### Finding the share of Al replaced by Ga that gives AlN (rock salt) a chosen density

Which share of Al replaced by Ga gives AlN (rock salt) a density of 5.824 g/cm³, within 0.200 g/cm³? Runs with r2SCAN in GPAW settle it. The available settings are 0, 25, 50, 75 and 100 %, and no others can be run.

First run: 25 %, result 4.971 g/cm³.

Too low. One point gives no direction, so the next run is at 0 %, with 4.111 g/cm³.

A linear estimate from the last two runs puts the target near 50 %. The closest setting, 50 %, gives 5.794 g/cm³.

That result is close enough to 5.824 g/cm³. The search stops after three runs.